The question is at which share of Ga replaced by Al the mean nearest-neighbour distance of Ga3InO6 (Cm) reaches 1.907 Å, within 0.003 Å. Calculations with PBE in Quantum ESPRESSO 7.5 answer it. Runs could be performed at 0, 33.3, 66.7 and 100 % and at no other settings.

Starting at 66.7 %, the result is 1.840 Å. This is too low, and a single run does not show which way to go, so a second run is made at 100 %. It gives 1.835 Å. The last step went the wrong way, so the next run is at 0 %, on the other side. It gives 1.908 Å. With 1.908 Å at 0 %, the target is met after three runs. An interpolation between the runs places exactly 1.907 Å at about 1.0 %.